## Determination of the biaxial strain in the (0001) plane that yields a target maximum zone-centre phonon frequency without LO shift in GaSe (P-6m2)

We determine the biaxial strain in the (0001) plane at which the maximum zone-centre phonon frequency without LO shift of GaSe (P-6m2) reaches 308 cm⁻¹ to within 1 cm⁻¹, using PBE+D3(BJ) calculations performed with GPAW. Runs could be performed exclusively at 0, +1.2, +2.4 and +3.6 %, and no intermediate settings were considered.

We begin at 0 %, which gives 310 cm⁻¹. A result that is too high at the outermost setting leaves only one direction open. The subsequent run therefore used +2.4 %, for which the value was 300 cm⁻¹.

As the target falls between the values at 0 % and +2.4 %, the next calculation is performed at +1.2 %, returning 305 cm⁻¹. The search concludes without a suitable setting. Between the neighbouring settings 0 % and +1.2 % the result passes through the target of 308 cm⁻¹, yet neither value is within the tolerance. Of the two, 0 % comes closest, with 310 cm⁻¹, and a linear estimate places the target at roughly +0.5 %.